The aim is the biaxial strain in the (0001) plane that brings the density of SrCeO3 (P3m1) to 6.185 g/cm³, within 0.020 g/cm³. Calculations with r2SCAN in the unnamed plane-wave code answer this. The accessible settings are limited to -4.5, -3, -1.5 and 0 %.

We start at -4.5 %, which gives 6.239 g/cm³.

As stretching a crystal usually lowers its density and the result so far is too high, the search moves to -1.5 %, giving 6.052 g/cm³.

A linear estimate from the last two runs puts the target at about -3.6 %. The nearest setting available is -3 %, which gives 6.142 g/cm³.

Neither -4.5 % nor -3 %, which are neighbours among the available settings, gives a result within tolerance, although the target 6.185 g/cm³ lies between their results. Of the two, -3 % is closer, with 6.142 g/cm³. A linear estimate places the target at about -3.7 %.